### Searching crystals of space group Immm for a chosen Debye temperature

We had 13 crystals of space group Immm and wanted one with a Debye temperature of 410.4 K, give or take 20.0 K. Each candidate took its own PET-OMat-S calculation in UPET 0.3.1, one after the other. The table below gave the mean atomic mass of each candidate, known before the search started.

| candidate | mean atomic mass (u) |
|---|---|
| Ti4NbN5 | 35.4 |
| Mn2Pt | 101.7 |
| Zr2HfN3 | 67.2 |
| PdW2B2 | 99.1 |
| Hf3VO8 | 59.5 |
| Co3Ir2 | 112.2 |
| Al2Se3 | 58.2 |
| Nb2MoSi6 | 50.0 |
| V2MoSnO8 | 37.0 |
| InNi2Sb | 88.5 |
| HfTi4N5 | 44.0 |
| Zr2Ti2VN5 | 39.9 |
| Hf2VC3 | 74.0 |

Earlier results for crystals of space group Immm showed that those with a higher mean atomic mass mostly had a lower Debye temperature. We used that to guide the choice.

The first candidate was Hf3VO8, and its Debye temperature came out as 500.7 K.

With the result above the target, we chose Hf2VC3, which had a higher mean atomic mass at 74.0 u, and got 580.9 K.

The result for Hf2VC3 moved away from the target, against the rule of thumb, so mean atomic mass was not all that mattered. We went on with the search. To bring the value down, the next pick had a higher mean atomic mass. It was PdW2B2, whose mean atomic mass was 99.1 u, and the result was 427.1 K.

So this was the crystal we had been looking for.